## Finding the pressure that gives MoSi2 (I4/mmm) a wanted volume per atom

The question is which pressure gives MoSi2 (I4/mmm) a volume per atom of 13.372 Å³, to within 0.030 Å³, and it is answered by PBE calculations in CP2K 2026.2. Here the available settings are 0, 3, 6 and 12 GPa, and results exist for no others.

The search opens with a run at 0 GPa, which gives 13.572 Å³. We know that pressure lowers the volume per atom. With the value so far too high, this tells us to continue with 3 GPa, and that run yields 13.381 Å³. This meets the target of 13.372 Å³ within the tolerance, which ends the search.